A wanted mean nearest-neighbour distance among crystals that contain cobalt: search notes

Aim: find which of 10 crystals that contain cobalt reaches a mean nearest-neighbour distance of 2.3051 Å, give or take 0.0100 Å. Method MACE-MPA-0, program MACE, one crystal at a time.

For all candidates the mean atomic mass is known beforehand, as listed here:

| candidate | mean atomic mass (u) |
|---|---|
| Ti2Co3Ir3 (R-3m) | 106.15 |
| InCoNiCu (F-43m) | 74.00 |
| CoSi (NiAs type) | 43.51 |
| CoIr2Si6 (P-3m1) | 67.99 |
| Fe5CoNi2B8 (Pm) | 33.88 |
| TaCo4Mo (F-43m) | 85.44 |
| Ti2CoWSi4 (Pm) | 56.36 |
| CoNiGe4 (R-3m) | 68.02 |
| CoW3 (Fm-3m) | 152.61 |
| Co2Pt2GePb (P-6m2) | 131.31 |

I go by a trend from earlier results for crystals that contain cobalt: the ones with a higher mean atomic mass mostly also have a larger mean nearest-neighbour distance.

I start with TaCo4Mo: 2.4901 Å. Too high. I switch to a lower mean atomic mass, choosing Ti2CoWSi4 at 56.36 u: 2.3934 Å. Too high, so next a crystal with a lower mean atomic mass: CoSi, at 43.51 u. It gives 2.3029 Å. This is the crystal I was looking for, and the search ends after three runs.